# Identification of a crystal with a given shear modulus among elemental crystals

The target is a shear modulus of 65.41 GPa, with a tolerance of 2.00 GPa, and the candidates are 13 elemental crystals. Their shear modulus is calculated individually with SevenNet-0 in SevenNet. Values of the volume per atom are available for every candidate from prior calculations. They are given in the table.

```
candidate,volume per atom (Å³)
Cu (fcc),11.79
Ti (hcp),17.41
Sb (Pm-3m),29.98
Rh (fcc),14.26
K (bcc),75.75
Sb (bcc),27.09
Co (hcp),10.78
Co (fcc),10.93
Ge (diamond),23.77
Pd (hcp),15.47
Bi (Pm-3m),35.27
Si (diamond),20.38
Al (hcp),16.46
```

Within elemental crystals, those with a larger volume per atom have in earlier results mostly shown a lower shear modulus. The next candidate is chosen with this in mind.

The search begins with Sb (bcc). Its shear modulus is 7.45 GPa.

Since the value is too low, the search moves to a smaller volume per atom and takes Co (hcp) (10.78 Å³), which yields 65.33 GPa.

Since this crystal matches the target of 65.41 GPa, the search concludes with it.